Which of 13 crystals of space group Cm has a minimum direct gap of 3.1 eV, within 0.1 eV? The minimum direct gap is calculated with LDA in the unnamed plane-wave code, one candidate at a time. Values of the volume per atom for all candidates come from earlier calculations and are shown here.

```
candidate      volume per atom (Å³)
La3ScO6                       14.74
La3YO6                        14.87
HfTi2Pb3O9                    12.57
Cd2HgSeS2                     25.11
GaAlAs2                       22.14
GaAlSb2                       28.05
GaAlP2                        19.83
NaLaZr2O6                     13.53
Mg2CdHg2Te3S2                 28.56
Zn2CdHg2Te5                   30.50
ZnBe5O6                        7.37
Mg3Pb5Te6Se2                  31.88
GaAlN2                        10.63
```

Since earlier results for crystals of space group Cm show that those with a larger volume per atom mostly have a smaller minimum direct gap, the volume per atom of each candidate offered a guide to where its minimum direct gap would lie. Cd2HgSeS2 is calculated first. Its minimum direct gap is 0.2 eV. With the value too low, a candidate with a smaller volume per atom follows. GaAlN2, whose volume per atom is 10.63 Å³, gives 3.1 eV. The target is reached with GaAlN2, at 3.1 eV. In total, two runs were made.